Sought: the thickness of a film with (110) faces that gives ScAlN2 (P4/mmm) a mean nearest-neighbour distance of 2.06 Å, within 0.01 Å. All runs were made with r2SCAN+D3(BJ)-ATM in the unnamed plane-wave code. No settings other than 6.4, 10.7, 15 and 19.3 Å were considered in the calculations.

A first run is made at 15 Å. It gives 2.09 Å. The value is too high. Since one run does not show which way to go, a second run is made at 10.7 Å. It gives 2.08 Å. The direction of the last step was correct, but the step was too small. A run at 6.4 Å, further in the same direction, gives 2.06 Å. The deviation from the target is within the tolerance. The search was therefore closed.

The runs are summarized in the following table in the order in which they were made.

| thickness (Å) | mean nearest-neighbour distance (Å) |
|---|---|
| 15 | 2.09 |
| 10.7 | 2.08 |
| 6.4 | 2.06 |